Here we search among 10 crystals that contain lead for one with a density of states near the Fermi level of 0.381 states/eV per atom, within 0.010 states/eV per atom. Each candidate is calculated in turn with LAK in VASP. All structures used here had first been relaxed with PBE.

Each candidate comes with a known mean atomic mass, as listed below.

```
candidate   structure  mean atomic mass (u)
TlPb3           Fm-3m                   206
ZrPbSbN          P3m1                   109
TaSnPb2O6      P4/mmm                    81
SiSn2Pb          P3m1                   118
ZrRuPb2O6         R3m                    70
Si3SnPbC3        Pmm2                    56
La2AgAu4Pb       R-3m                   173
TaSnPbC          Pmm2                   130
Zn3AlPt3Pb       Amm2                   127
HfTi2PbO6      P4/mmm                    58
```

Among crystals that contain lead, a higher mean atomic mass has mostly gone together with a higher density of states near the Fermi level in earlier results. This helps us decide which candidate to try. For the first candidate, TaSnPbC, the calculation gives 0.289 states/eV per atom. To bring the result up, we choose La2AgAu4Pb, whose mean atomic mass is higher at 173 u. The calculation gives 0.377 states/eV per atom. This is the crystal we were looking for, and the search ends here.